Locating the pressure that yields a desired minimum optical phonon frequency for SiGe2 (C2/m)

This section locates the pressure at which the calculated minimum optical phonon frequency of SiGe2 (C2/m) equals 67.63 cm⁻¹, within 0.90 cm⁻¹. All runs use GFN1-xTB in tblite 0.8.0. The accessible settings are restricted to 0, 2, 4 and 8 GPa.

A first calculation at 0 GPa returns 71.60 cm⁻¹. The opening run at the edge of the range produced a value that is too high. With one side excluded, the search continues at 4 GPa, which yields 63.49 cm⁻¹. A straight line through the last two runs reaches the target at about 2.0 GPa. The nearest available setting, 2 GPa, gives 67.81 cm⁻¹. After three runs, 2 GPa satisfies the target with a value of 67.81 cm⁻¹.